## Finding the strain along [0001] under uniaxial stress that gives ScInN2 (P-6m2) a target maximum zone-centre phonon frequency without LO shift

I searched for the strain along [0001] under uniaxial stress at which the maximum zone-centre phonon frequency without LO shift of ScInN2 (P-6m2) comes to 535 cm⁻¹, with a tolerance of 1 cm⁻¹, running PET-OMat-S in UPET. I can only run the calculations at 0, +1.2, +2.4 and +3.6 %, so the answer has to come from one of those settings.

At 0 % the first calculation gives 529 cm⁻¹. A run at one limit of the range gave a value that is too low. The search can only move inward from there. Next comes +2.4 %, with a result of 540 cm⁻¹. Linearly, the last two runs point to about +1.3 %. I used +1.2 %, the nearest available setting, which comes out at 535 cm⁻¹. That falls inside the tolerance, and the search took three runs in total.

For reference, this is the full list of runs, in the order they were done.

```
strain (%)  max. phonon at Γ, no LO shift (cm⁻¹)
0                                            529
2.4                                          540
1.2                                          535
```